Using UPET 0.3.1 with PET-OMat-S, we determine the thickness of a film with (11-20) faces at which the mean nearest-neighbour distance of CoNiPd (P3m1) comes to 2.420 Å, allowing a tolerance of 0.002 Å. Runs are limited to 3.9, 5.2, 6.5 and 7.8 Å, and no intermediate settings are available.

A first calculation is made at 6.5 Å and gives 2.432 Å. This is too high, and a single run does not show which way to go, so a second run is made at 7.8 Å. It gives 2.436 Å. This step went in the wrong direction. A run at 3.9 Å, on the other side, gives 2.401 Å. The target is bracketed by the runs at 3.9 Å and 6.5 Å. A calculation at 5.2 Å, in between, yields 2.419 Å. The result is within the tolerance of the target value, so no further runs are needed.

The runs described above are listed in the table below in the order in which they were carried out.

| thickness (Å) | mean nearest-neighbour distance (Å) |
|---|---|
| 6.5 | 2.432 |
| 7.8 | 2.436 |
| 3.9 | 2.401 |
| 5.2 | 2.419 |